This section follows a search among 14 films with (010) faces for an ionisation energy of 6.06 eV, within 0.10 eV, in which the candidates are calculated one at a time with PBEsol in CP2K 2026.2. The crystal structures used here had been relaxed beforehand with PBE. Previous calculations have already established the band gap of the candidates, and these values are listed here.

```
candidate        crystal structure    film  band gap (eV)
Cd5Te4Se(010)                  R3m   9.3 Å          1.297
SiO2(010)                       Cc   4.4 Å          5.985
Zr3HfO8(010)                  Immm  10.4 Å          2.582
ZrTiN2O(010)                    Cc   8.1 Å          1.711
SiGeO4(010)                     Cc   8.9 Å          1.260
HfGeO4(010)                   Cmmm   6.7 Å          1.855
AlInO3(010)                     Cc  12.3 Å          1.983
Si4GeC3(010)                    Cm   8.1 Å          0.535
TaTlS3(010)                   Pnma   7.1 Å          2.022
Sc2GeTe3Se(010)               Imm2   5.9 Å          0.447
MgSn2O3(010)                P2_1/m   8.0 Å          1.402
Sc4AlInN6(010)                Cmmm  20.2 Å          0.363
SnSiO4(010)                   Cmmm   6.5 Å          1.555
HfTi2Si3C6(010)                 Cm  14.5 Å          0.482
```

The candidates are chosen with a rule drawn from earlier results for films with (010) faces, in which those with a larger band gap have mostly shown a higher ionisation energy. A first calculation, for HfGeO4(010), gives 7.58 eV. To bring the result down, a crystal with a smaller band gap is chosen, namely Sc4AlInN6(010) at 0.363 eV, and it yields 3.89 eV. On a linear estimate from the last two results, the target corresponds to a band gap of roughly 1.240 eV. The closest remaining candidate is SiGeO4(010), at 1.260 eV, which yields 6.91 eV. Being too high, this points towards a smaller band gap. The candidate HfTi2Si3C6(010), with a band gap of 0.482 eV, gives 4.29 eV. To raise the result, a crystal with a larger band gap is chosen, namely Si4GeC3(010) at 0.535 eV, and it yields 4.92 eV. The search ends after five runs without a crystal that meets the requirement. Both the values obtained and the guiding rule indicate that a band gap between 0.535 eV and 1.260 eV would be needed, yet no untried candidate has a band gap in that range. Of the crystals examined, SiGeO4(010) came nearest, with 6.91 eV.